**Searching crystals with the zinc-blende structure for a given volume per atom**

Goal: a volume per atom of 15.525 Å³, with a tolerance of 0.700 Å³. Candidates: 16 crystals with the zinc-blende structure. Method: LDA in ABINIT 10.8.3, one crystal per run. For all candidates, the mean atomic mass is available beforehand:

```
candidate	mean atomic mass (u)
AlAs	51
SiC	20
AgSe	93
GaN	42
ZnO	41
AlN	20
BAs	43
AlSb	74
BP	21
GaP	50
AgBr	94
BaO	77
ZnS	49
TaN	97
AlP	29
SnC	65
```

In earlier results on crystals with the zinc-blende structure, mean atomic masses and volumes per atom mostly rise together: a higher mean atomic mass, a larger volume per atom. That guides the choice.

A first run on ZnO returns a volume per atom of 11.286 Å³. The last result is below the target, so the search moves to a higher mean atomic mass. SnC, with 65 u, gives 15.629 Å³. With this result, the crystal sought is identified.